Runs with HSE06@PBE in GPAW 26.7.0 determine at which biaxial strain in the (100) plane the minimum direct gap of MgGeN2 (Pna2_1) comes to 4.224 eV, within 0.020 eV. The calculations use structures relaxed with LDA. Only the settings 0, +1, +2 and +3 % are accessible to the calculations.

We start at 0 % and obtain 4.300 eV. With the value of the first run too high at the extreme setting, the search can proceed in one direction only. It continues with +2 %, giving 4.053 eV. A straight line through the two latest results meets the target near +0.6 %, so +1 % is run next. It gives 4.226 eV. The result meets the target of 4.224 eV within tolerance, so the search stops here, after three runs.